How the biaxial strain in the (0001) plane sets the volume per atom of GaAlN2 (P3m1)

Our aim is a volume per atom of 11.2 Å³ for GaAlN2 (P3m1), within 0.1 Å³, by choosing the biaxial strain in the (0001) plane. We find the right setting through PBEsol calculations done with VASP 6.6.1. The settings open to us are limited to 0, +1.5, +3 and +4.5 %, so only these can be considered.

We start with 0 % and obtain 10.9 Å³. The result is too low. Physics helps with the next choice here: stretching a crystal usually gives it more volume. Following this, we move to +1.5 %, which gives 11.2 Å³. With this, the target of 11.2 Å³ is met within the tolerance, and we stop.